Which biaxial strain in the (110) plane brings the density of CoSi2 (fluorite) to 4.913 g/cm³, give or take 0.007 g/cm³? The answer comes from revPBE calculations in GPAW 26.7.0. Results are available for -2.25, -1.5, -0.75 and 0 %, and nowhere in between.

A first calculation at 0 % yields 4.871 g/cm³. The value so far is too low. Since stretching a crystal usually lowers its density, the next run uses -0.75 %, which gives 4.913 g/cm³. With the target of 4.913 g/cm³ met within the tolerance, the search ends.